At which share of Ta replaced by Zr does the bulk modulus of TaC (rock salt) reach 305.77 GPa, within 4.00 GPa? This is determined by calculations with PET-OMAD-S in UPET 0.3.1. No settings other than 0, 25, 50, 75 and 100 % were considered in the calculations.

First, a run at 25 % is performed, giving 283.11 GPa.
As the value is too low and a single run gives no direction, a further run at 50 % is required. It gives 261.80 GPa.
As the last step led away from the target, 0 % is tried instead, on the other side, giving 307.27 GPa.
This value lies within the tolerance, so the search was concluded after three runs.
An interpolation between the runs gives about 1.6 % for exactly 305.77 GPa.